We searched 11 crystals of space group P6_3/mmc that contain tin for one with a density of 10.295 g/cm³, to within 0.200 g/cm³. Candidates were calculated one after the other with PBEsol in Quantum ESPRESSO. The following table gives the known mean atomic mass of each candidate.

```
candidate,mean atomic mass (u)
V3Sn,67.9
Nb3Sn,99.4
Mn3Sn,70.9
Mo3Sn,101.6
Ag3Sn,110.6
Ti2Sn,71.5
Ta3Sn,165.4
Nb2SnC,79.1
Ti2AlSn,60.4
BaSnS3,70.4
KSnP,62.9
```

For crystals of space group P6_3/mmc that contain tin, earlier results indicate that the density is mostly higher where the mean atomic mass is higher. The choice of candidates follows this trend. Starting with Ti2Sn, we obtain a density of 6.715 g/cm³. Too low a value calls for a higher mean atomic mass. The next candidate is Ag3Sn, at 110.6 u, and it gives 10.184 g/cm³. This crystal satisfies the target of 10.295 g/cm³, which ends the search.